### Finding a crystal with a wanted density among crystals that contain oxygen

Among 9 crystals that contain oxygen, which has a density of 10.9 g/cm³? We accept a deviation of 0.2 g/cm³. The density comes from PBEsol calculations in VASP 6.6.1, one candidate at a time. As a guide, here is the known mean atomic mass of every candidate.

```
candidate       structure  mean atomic mass (u)
Al2Ag2S3O              C2                 47.74
WO2                  Pbca                 71.95
SrSc2ZrO6          P4/mmm                 36.48
KAgO             P6_3/mmc                 54.32
Na6Mn2AsPC2O14         Pm                 23.14
RuSbO3                R3c                 54.17
Nb2MoO6          P4_2/mnm                 41.97
TiC3O8               Cmmm                 17.66
SrNbO3             P4/mbm                 45.70
```

Earlier results for crystals that contain oxygen link the two properties: a higher mean atomic mass usually means a higher density. We use this to choose.

Nb2MoO6 is tried first. Its density is 6.1 g/cm³. The result falls short of the target, so a higher mean atomic mass is needed. WO2 has 71.95 u and gives 10.9 g/cm³. This crystal fits. No further candidate is needed.